For AlInSbP (Pmm2), we look for the strain along [100] under uniaxial stress giving a band gap of 0.390 eV, accepting results within 0.009 eV. The calculations use PBEsol in VASP. No intermediate settings are available, as runs are limited to 0, +0.75, +1.5 and +2.25 %.

The search begins with a run at 0 %. The result is 0.263 eV. With the first run at the limit of the range giving too low a value, the remaining settings all lie on one side of it. Of these, +1.5 % is taken next. The result is 0.369 eV.

Since the value has moved towards the target but not reached it, +2.25 % is tried next, with a result of 0.415 eV. No setting meets the tolerance. The target of 0.390 eV lies between the results for the neighbouring settings +1.5 % and +2.25 %, but neither is close enough. The nearer is +1.5 %, at 0.369 eV. A straight line between the two results reaches the target at about +1.84 %.